Locating a chosen density among crystals that contain titanium

The search concerns 9 crystals that contain titanium, and the goal is a density of 9.6 g/cm³, within 0.1 g/cm³. With vdW-DF-cx in SIESTA 5.4.2, the candidates are calculated one at a time. Already available for all candidates is the mean atomic mass, listed in the following table.

| candidate | structure | mean atomic mass (u) |
|---|---|---|
| TiTaPb2O6 | P4/mmm | 73.9 |
| Ti2NbN3 | Cmmm | 38.4 |
| TiVW2S8 | Pmm2 | 60.2 |
| Hf2TiSe6 | P-3m1 | 97.6 |
| TiFe2Sn | Heusler | 69.6 |
| HfTi2CN2 | P3m1 | 52.4 |
| HfTiO4 | Pnc2 | 48.4 |
| TiOs | CsCl type | 119.0 |
| TiNi3Si3Ge | Pm | 47.6 |

For crystals that contain titanium, earlier results link a higher mean atomic mass to a higher density in most cases. The choice of the next candidate follows this rule. We begin with TiFe2Sn, which gives 8.6 g/cm³. With the last value too low, TiTaPb2O6 is taken next, as its mean atomic mass (73.9 u) is higher. The calculation yields 9.6 g/cm³. Since this falls within the tolerance, the search is complete and this crystal is the answer.